The goal is to find, among 9 crystals of space group P6_3/mmc, one with a density of 11.0 g/cm³ to within 0.4 g/cm³. We compute the density candidate by candidate, using revPBE in VASP 6.6.1. Already known for each candidate is its mean atomic mass, shown below.

```
candidate,mean atomic mass (u)
Ag,108
Pd,106
Bi,209
Ir,192
Si,28
Mn,55
SrMg2,45
Na,23
Zr,91
```

Earlier results for crystals of space group P6_3/mmc show that those with a higher mean atomic mass mostly have a higher density, so we use that to choose.

1. Our first calculation is for Zr, which comes to 6.4 g/cm³.
2. Below the target. Next is Pd, whose mean atomic mass is higher at 106 u, giving 11.3 g/cm³.

Here we have it: this crystal is the one we wanted.